The objective is a volume per atom of 34.442 Å³ for HgCdTe2 (Pmc2_1), to within 0.020 Å³, by adjusting the strain along [100] under uniaxial stress. Each run is a PBEsol calculation in VASP. Only the following settings can be evaluated: 0, +1.2, +2.4 and +3.6 %.

The starting point is +2.4 %. The result there is 34.686 Å³. The value so far is too high. Since stretching a crystal usually gives it more volume, the next run uses 0 %, which gives 34.451 Å³. The result agrees with the target of 34.442 Å³ within the tolerance, so no further runs are needed.